Selecting from crystals of three elements a crystal with a chosen effective hole mass

The task is to find which of 13 crystals of three elements has an effective hole mass of 1.517 mₑ, within 0.030 mₑ. The effective hole mass is calculated with TPSS in Quantum ESPRESSO 7.5, one candidate at a time. The structures used here are not relaxed with the present method but had been relaxed earlier with PBEsol.

Previous calculations provide the minimum direct gap for all candidates. They are shown in the table that follows.

```
candidate	structure	minimum direct gap (eV)
Zr3Si3N8	R3	2.59
BaClF	P4/nmm	5.65
Y3Si6N11	P4bm	3.21
ZrSiC2	P6_3mc	0.88
ScAl3N4	P3m1	3.15
Cs3I2Br	C2/m	4.37
CaHF	half-Heusler	5.61
Na3BrCl2	P-3m1	4.65
Li2CN2	I4/mmm	4.23
MgHF	half-Heusler	4.83
BaBrF	P4/nmm	4.96
Li2P2C	I4/mmm	1.02
ZrPCl	P-4m2	0.84
```

Earlier results for crystals of three elements show that those with a larger minimum direct gap mostly have a larger effective hole mass. This guides the choice of the next candidate. We begin with BaClF and obtain 1.562 mₑ. Too high. Following the rule of thumb, we choose CaHF, whose minimum direct gap of 5.61 eV is smaller, and find 2.234 mₑ. Contrary to the rule of thumb, CaHF lies further from the target. Evidently the minimum direct gap is not the whole story, and we continue. To bring the value down, we move to a smaller minimum direct gap and take Y3Si6N11, at 3.21 eV. The calculation gives 1.540 mₑ. This crystal is therefore the one we were looking for.